### Finding the pressure at which SrCl2 (fluorite) reaches a target Debye temperature

For SrCl2 (fluorite), a Debye temperature of 245.84 K is wanted, within 0.40 K. The pressure that gives it is found from PBEsol calculations in Quantum ESPRESSO 7.5. No settings other than 0, 0.5, 1 and 1.5 GPa can be used for the runs.

At 0 GPa, a first value of 240.02 K is obtained. Too low a value was returned by the first run. That run had been made at an extreme setting. For this reason the remaining candidates all lie on one side, and 1 GPa is taken next. The result is 245.79 K. With this, the tolerance is met after two runs. No further runs are made.